In this example, the question is at which biaxial strain in the (10-10) plane the mean nearest-neighbour distance of Zn2Al2O5 (P6_3/mmc) reaches 1.882 Å, within 0.001 Å. To answer it, we run calculations with rigid-ion Morse in LAMMPS 22 Jul 2025. In this tutorial, the only settings we can run are -3, -2, -1 and 0 %.

The first calculation, at -1 %, gives 1.889 Å. So far the value is too high. Since stretching a crystal usually moves its atoms apart, the next setting should lie on the side this points to, so we try -2 %. It gives 1.885 Å.

From the last two runs, a linear estimate puts the target at roughly -2.8 %. We take -3 %, the nearest available setting, and obtain 1.881 Å. Since this lies within the tolerance, no further runs are needed.